**Finding the biaxial strain in the (0001) plane that gives Al2GaInO6 (R3) its wanted band gap**

Which biaxial strain in the (0001) plane gives Al2GaInO6 (R3) a band gap of 2.606 eV, within 0.020 eV, is the question here, and calculations with LDA in CP2K settle it. Before these calculations, the crystal structures had been relaxed with PBE. We restrict the runs to -2, -1, 0, +1 and +2 %, and no intermediate settings are computed.

The first run, at 0 %, gives 2.725 eV.
The first value is too high, but the way down is not yet clear. A run at -2 % gives 2.934 eV.
The two most recent runs define a straight line that meets the target at about +1.1 %. The run at +1 %, the nearest available setting, gives 2.599 eV.
With this result inside the tolerance, the search concludes.